# Finding a crystal with a required longitudinal speed of sound among crystals that contain aluminium

We wish to identify which of 11 crystals that contain aluminium comes within 0.20 km/s of a longitudinal speed of sound of 3.41 km/s. Each candidate is calculated separately in SevenNet 0.13.0 with SevenNet-l3i5.

The following table lists the known mean atomic mass of each crystal.

```
candidate,mean atomic mass (u)
ScAlO3 (R3c),23.99
Mn2AlInCd2Cu2 (P4mm),75.45
Mg3AlGaO6 (R3m),24.15
MnAlSn (P4/nmm),66.88
Al3SbAs2 (Cm),58.76
Al2GaIn5Sb5P3 (Pm),87.47
YAl2InN4 (P2/m),39.21
AlGaAu (half-Heusler),97.89
AlW6Si (Pm-3),144.76
Al4CSN2 (I-42m),22.50
Sc2AlBiO6 (R3),42.19
```

Among crystals that contain aluminium, a higher mean atomic mass has mostly gone together with a lower longitudinal speed of sound in earlier results. This helps us decide which candidate to try next.

We begin with Al3SbAs2. Its longitudinal speed of sound comes out as 5.04 km/s. Since the value is too high, the next candidate should have a higher mean atomic mass. We take Al2GaIn5Sb5P3 (87.47 u) and find 3.88 km/s. A straight line through the last two results places the target at a mean atomic mass of about 99.10 u. Of the remaining candidates, AlGaAu comes nearest, with 97.89 u, and it gives 3.38 km/s. Since the value lies within the tolerance, this is the crystal we set out to find. In total the search required three runs.